We looked among 10 crystals that contain magnesium for one whose maximum zone-centre phonon frequency without LO shift came to 561 cm⁻¹, within 20 cm⁻¹, calculating one candidate after another with PBEsol+D3 in SIESTA 5.4.2.

The table gives the mean atomic mass of each candidate, known in advance.

| candidate | structure | mean atomic mass (u) |
|---|---|---|
| Mg2ZnCdO4 | Pm | 36 |
| MgZnCl4 | P2/m | 39 |
| MgGeN2 | R-3m | 31 |
| MgZnSe2 | R3m | 62 |
| SrMgSe2 | R-3m | 67 |
| Mg4TeSe3 | P-43m | 58 |
| CaMg2Bi2 | P-3m1 | 101 |
| MgGa2GeN4 | Pmm2 | 37 |
| MgZnO2 | P3m1 | 30 |
| Mg3Te2S | I-4m2 | 60 |

Previous calculations on crystals that contain magnesium had shown a tendency for the maximum zone-centre phonon frequency without LO shift to be lower when the mean atomic mass was higher. That tendency guided which candidate came next.

The search began with MgZnCl4, which gave 357 cm⁻¹.

The value was too low, pointing to a lower mean atomic mass. The next candidate, MgZnO2 with 30 u, gave 564 cm⁻¹.

The match was close enough to 561 cm⁻¹, and the search among the crystals ended with this one.